The question here is at which strain along [010] under uniaxial stress the minimum direct gap of AlGaAsP (Pm) reaches 1.518 eV, within 0.020 eV. It is answered with optB88-vdW calculations in SIESTA. Structural relaxation was done separately, with PBEsol, prior to the calculations reported here. Calculations for this entry are available only at -4.5, -3, -1.5 and 0 %.

The opening run is made at 0 % and comes out at 1.549 eV. Too high at the extreme setting, so the next run moves inward. At −3 % the result is 1.323 eV. The target lies between the results at −3 % and 0 %, so the next run is at −1.5 %, between the two, and gives 1.462 eV. Although −1.5 % and 0 % are adjacent settings whose results enclose the target of 1.518 eV, neither falls within the tolerance, so the search finds no match. Of the two, 0 % comes closest at 1.549 eV. A linear interpolation between them suggests the target would be reached near −0.5 %.